**Finding a target elastic constant C11 among crystals of two elements**

Target elastic constant C11: 172.5 GPa, within 10.0 GPa. Candidates: 11 crystals of two elements. Calculated one by one, SevenNet-0, SevenNet 0.13.0.

Below is the volume per atom for every candidate, taken from earlier calculations.

```
candidate     structure  volume per atom (Å³)
Si7Ge             P-4m2                  20.8
MgAg          CsCl type                  18.6
MnAl3        Cu3Au type                  14.1
TiO2               Pa-3                   9.7
NiSi2          fluorite                  13.4
WC            rock salt                  10.6
HfC           rock salt                  12.6
CoRh              P-3m1                  12.7
PbTe          rock salt                  35.4
In4Pt             Im-3m                  25.7
V2Ni       antifluorite                  14.3
```

Among crystals of two elements, earlier results link a larger volume per atom to a lower elastic constant C11 in most cases. The choice follows this.

Run 1 is PbTe. Its elastic constant C11 comes out at 97.9 GPa. This is below the target, so a crystal with a smaller volume per atom is next: In4Pt, with 25.7 Å³. It gives 79.3 GPa. Result for In4Pt went the wrong way. Volume per atom alone does not decide it. Continuing. Under target, so smaller volume per atom next. Candidate Si7Ge, volume per atom 20.8 Å³. Result: 153.0 GPa. From the last two results, a straight line points to a volume per atom of about 19.5 Å³. Ran MgAg (18.6 Å³): 62.8 GPa. MgAg breaks the trend. Cannot rely on volume per atom alone. Search goes on. Under target, so smaller volume per atom next. Candidate NiSi2, volume per atom 13.4 Å³. Result: 167.4 GPa. So this crystal meets the target of 172.5 GPa. Search finished after five runs.